At which biaxial strain in its plane does the mean nearest-neighbour distance of MoSe2 (single layer) reach 2.545 Å, within 0.001 Å? This is answered here by calculations with PET-OMat-S+D3(BJ) in UPET. Keep in mind that runs exist only for 0, +0.75, +1.5 and +2.25 %, so the answer must be one of these settings.

A first calculation at 0 % yields 2.529 Å. Because stretching a crystal usually moves its atoms apart, a result that is too low tells us which side to search on. The next run uses +0.75 % and gives 2.534 Å.

A straight line through the last two runs reaches the target at about +2.40 %. The nearest available setting is +2.25 %, which gives 2.545 Å. This is close enough to 2.545 Å to stop, after three runs in total.